I have 13 crystals that contain silicon to choose from and want one with a longitudinal speed of sound of 6.354 km/s, within 0.200 km/s. The longitudinal speed of sound is calculated with PET-MAD-S 1.6+D3(BJ) in UPET 0.3.1, candidate by candidate. The mean atomic mass of each candidate is already known and is listed below.

```
candidate,mean atomic mass (u)
Si4GeC5 (I-4m2),25
ZnCdSiS4 (Imma),48
SiSe2 (I-42d),62
Ti2PdPtSiGe (Pmm2),83
HfSiSn2O8 (Cmmm),48
Zr3Si3N8 (P-6),34
Si3Ge3N8 (C2),30
Si4GeSnN8 (Pm),30
ZnSiN2 (R3m),30
Hf3Si3N8 (P-6),52
SiC (zinc blende),20
ZnCu2SiSeS3 (Cm),49
HfSi3O8 (P2/m),33
```

Earlier results for crystals that contain silicon show that those with a higher mean atomic mass mostly have a lower longitudinal speed of sound. I use this to guide my choice.

My first calculation is for SiSe2, and it gives 3.663 km/s. Too low, so the next candidate should have a lower mean atomic mass. I pick ZnCdSiS4, with 48 u, which gives 5.405 km/s. From the last two results, a straight line suggests a mean atomic mass near 40 u. I take Zr3Si3N8, the nearest of those left at 34 u, and obtain 6.242 km/s. With this crystal I have found the one with 6.354 km/s, after three runs in all.